At which biaxial strain in the (001) plane does Ba2ZrS4 (I4/mmm) reach a maximum zone-centre phonon frequency without LO shift of 379.04 cm⁻¹, within 2.00 cm⁻¹? PET-OMAD-S calculations in UPET answer this. The available settings are -1, -0.5, 0, +0.5 and +1 %, and no others.

At 0 %: 367.02 cm⁻¹.

Too low, but which way to go is not yet known. At +0.5 %: 355.02 cm⁻¹.

A linear estimate puts the target at about −0.50 %, so −0.5 % is next and gives 379.29 cm⁻¹.

This is within the tolerance of the target, so the search ends.

In order, the runs were as follows.

| strain (%) | max. phonon at Γ, no LO shift (cm⁻¹) |
|---|---|
| 0 | 367.02 |
| 0.5 | 355.02 |
| −0.5 | 379.29 |